Target for this search: a formation energy of −1.0971 eV/atom, within 0.0400 eV/atom, among 15 crystals of space group Pm that contain sulfur. The candidates are calculated one by one with LDA in SIESTA 5.4.2.

Earlier calculations provide the volume per atom for every candidate, as given in the following table.

| candidate | volume per atom (Å³) |
|---|---|
| W4SeS7 | 17.256 |
| ZrHfTe2S2 | 24.163 |
| W2Mo2Te6SeS | 23.082 |
| Sb2TeSeS | 26.902 |
| In8Te3Se3S2 | 29.382 |
| Al2Ga2In4Se5S3 | 25.003 |
| ReMo3Se3S5 | 17.810 |
| W3MoTe4S4 | 21.205 |
| Ga8Te3Se3S2 | 24.851 |
| Al8Te3Se3S2 | 25.450 |
| In4SeS3 | 22.933 |
| NbW2MoSe5S3 | 19.112 |
| ZrHf3Se2S6 | 21.121 |
| Mg2ZnCdS3O | 19.238 |
| ReMo3Te2SeS5 | 18.939 |

In earlier work on crystals of space group Pm that contain sulfur, crystals with a larger volume per atom have mostly shown a higher formation energy. The next candidate is chosen with this in mind.

For Al8Te3Se3S2, the first candidate, the calculation gave −0.6399 eV/atom. As the value is too high, the search moved to a smaller volume per atom, choosing W3MoTe4S4 (21.205 Å³). The calculation gave −0.4422 eV/atom. The result for W3MoTe4S4 moved away from the target, contrary to the rule of thumb. The volume per atom is evidently not the sole factor. The search continues. As the value is too high, the search moved to a smaller volume per atom, choosing W4SeS7 (17.256 Å³). The calculation gave −1.1078 eV/atom. The result matches the target of −1.0971 eV/atom, so this is the crystal that was looked for. The search took three runs.